The aim was to find the biaxial strain in the (0001) plane at which the band gap of HfS2 (CdI2 type) reached 0.94 eV, within 0.02 eV. This was determined by calculations with PBE+D3(BJ) in VASP 6.6.1. No settings other than -3, -1.5, 0, +1.5 and +3 % could be used for the runs.

The first run, at +3 %, gave 1.02 eV.

Because the opening run sat at an extreme of the range and its result exceeded the target, the search continued from the one side left open. Setting 0 % was tried next and yielded 0.86 eV.

A straight line through the last two results reached the target at about +1.5 %. The nearest available setting was +1.5 %, which gave 0.94 eV.

As this was within the tolerance, the search stopped at that point.

The table below lists each of these runs in the order in which it was performed.

```json
[
  {"strain (%)": 3, "band gap (eV)": 1.02},
  {"strain (%)": 0, "band gap (eV)": 0.86},
  {"strain (%)": 1.5, "band gap (eV)": 0.94}
]
```